**Finding the share of O replaced by N that gives PbTiO3 (P4mm) the wanted lattice parameter c**

The target was a lattice parameter c of 4.744 Å for PbTiO3 (P4mm), with a tolerance of 0.002 Å, and the setting to find was the share of O replaced by N. All runs used PBE in Quantum ESPRESSO 7.5. The set of settings open to calculation was 0, 5.56, 8.33 and 16.67 %, and nothing else.

My first run was at 5.56 %. It gave 4.760 Å.

This was too high. With only one result I could not tell which way to move, so the second run was at 0 %, giving 4.774 Å.

A linear estimate from the previous two points gave about 11.9 %. I ran the nearest available setting, 8.33 %, which gave 4.758 Å.

The last two runs, joined by a straight line, pointed to about 15.6 %. The closest setting I could use was 16.67 %, and it gave 4.743 Å.

Since that was close enough to 4.744 Å, no further runs were needed.